## Selecting from films that contain germanium by minimum direct gap

Using VASP with PBEsol, candidates from 10 films that contain germanium are calculated one by one until one has a minimum direct gap of 1.448 eV within 0.100 eV. Listed below is the mean nearest-neighbour distance for each candidate, taken from earlier calculations.

| candidate | crystal structure | film | mean nearest-neighbour distance (Å) |
|---|---|---|---|
| PbGeO3(001) | C2/m | 13.4 Å | 1.95 |
| SiGeO4(100) | P-42_1m | 8.6 Å | 1.77 |
| ZnGeN2(010) | Pna2_1 | 9.6 Å | 1.86 |
| MgGeN2(11-20) | R3m | 8.0 Å | 1.86 |
| GeTe(11-20) | – | 10 Å, Ge at the surface | 2.72 |
| MgGeO3(11-20) | R-3 | 5.0 Å | 1.86 |
| Y2HfGeO7(010) | Cm | 4.6 Å | 1.90 |
| Al2SiGeO7(010) | Cm | 11.8 Å | 1.72 |
| Si4GeC(010) | Imm2 | 3.6 Å | 2.07 |
| Sc2GeTe3Se(100) | Imm2 | 8.6 Å | 2.69 |

Earlier results for films that contain germanium show that those with a larger mean nearest-neighbour distance mostly have a smaller minimum direct gap. This guides the choice. A first calculation, for SiGeO4(100), returns 2.973 eV. That is too high, so a crystal with a larger mean nearest-neighbour distance is next: Si4GeC(010), whose mean nearest-neighbour distance is 2.07 Å. It gives 0.258 eV. From the last two results, a straight line points to a mean nearest-neighbour distance near 1.94 Å. Running PbGeO3(001), at 1.95 Å, gives 1.398 eV. The search ends here, after three runs: this crystal meets the target, 1.448 eV.